This search looks for the strain along [001] under uniaxial stress that brings the transverse strain of ZrHfTiGeO8 (I-4) to -0.158 %. A deviation of up to 0.030 % is accepted. All runs use PBEsol in GPAW. The set of possible settings was limited to -1.5, -0.75, +0.75 and +1.5 %.

The first run, at -1.5 %, gives 0.337 %.

The value obtained so far is too high. Since a crystal that is stretched in one direction usually shrinks across it, the search moves to +0.75 %. This run gives -0.163 %.

The result is within the tolerance. No further runs are needed.

An interpolation between the runs places an exact value of -0.158 % near +0.728 %.